## Which biaxial strain in the (001) plane gives Ba2NbSnO6 (P4/mmm) the wanted density

Question: which biaxial strain in the (001) plane brings the density of Ba2NbSnO6 (P4/mmm) to 6.962 g/cm³, within 0.010 g/cm³? Method: PET-MAD-S 1.6 in UPET. Only -2.25, -1.5, -0.75 and 0 % can be used as settings.

Starting at 0 % gives a value of 6.895 g/cm³. The value so far is too low. It is known that stretching a crystal usually lowers its density. The next setting is therefore −1.5 %. It gives 7.037 g/cm³.

A straight line through the last two runs reaches the target at about −0.71 %. The nearest available setting is −0.75 %. It gives 6.966 g/cm³. This lies close enough to the target of 6.962 g/cm³. The search stops after three runs.